**Using the biaxial strain in the (111) plane to bring the in-plane stress of HgSe (zinc blende) to a chosen value**

We used the unnamed code with PBE to work out which biaxial strain in the (111) plane gave HgSe (zinc blende) an in-plane stress of -1.853 GPa, allowing 0.200 GPa either way. Only the settings -2.4, -1.2, +1.2 and +2.4 % are admissible for the calculations.

The first run, at +1.2 %, gave 0.888 GPa. Since more stretching needs more tensile stress, and our value was too high, we went to -1.2 % next. It came out at -0.921 GPa. Joining the last two results with a straight line pointed to about -2.4 % for the target. The run at -2.4 %, the nearest available setting, gave -1.854 GPa. That was within the tolerance, so we stopped there.

The table below lists every run described above, in the order they were made.

| strain (%) | in-plane stress (GPa) |
|---|---|
| 1.2 | 0.888 |
| -1.2 | -0.921 |
| -2.4 | -1.854 |